At which biaxial strain in the (100) plane does the density of Al5Ga3N8 (P-4) reach 4.432 g/cm³, within 0.009 g/cm³? We answer this with PBE+D4 calculations in CP2K. We can only run the calculations at -3.6, -2.4, -1.2 and 0 %.

The first run, at 0 %, gives 4.379 g/cm³. Because stretching a crystal usually lowers its density and the current value is too low, the next setting to try is -1.2 %. This yields 4.431 g/cm³. That is within the tolerance, and the search ends after two runs.